Which of the 9 crystals of space group Pm that contain arsenic has a Young's modulus of 85 GPa, within 1 GPa? To answer this, candidates were calculated one after another with r2SCAN in the unnamed code.

For reference, the previously calculated formation energy of each candidate is given in the table.

```
candidate,formation energy (eV/atom)
Al2In2BiAs3,-0.35
AlInBiAs,-0.21
Al4SbAsP2,-0.53
Li6AsPO8,-2.34
In4As3P,-0.37
Al4As3P,-0.65
Al2In2As3P,-0.50
Al2In2SbAs3,-0.42
Ga4SbAsP2,-0.37
```

Among crystals of space group Pm that contain arsenic, earlier results show that a higher formation energy generally goes with a lower Young's modulus. This trend guided the choice of candidates. We began with Al2In2BiAs3, for which the Young's modulus was calculated to be 80 GPa. The result lies below the target. The next candidate, Al4SbAsP2, has a lower formation energy (-0.53 eV/atom) and gave 110 GPa. Since the value was too high, In4As3P was calculated next, its formation energy of -0.37 eV/atom being higher. The result was 77 GPa. Linear estimation from the two most recent results points to a formation energy of about -0.41 eV/atom. Among the remaining crystals, Al2In2SbAs3, with -0.42 eV/atom, is closest and gave 85 GPa. This crystal thus satisfies the target of 85 GPa and concludes the search.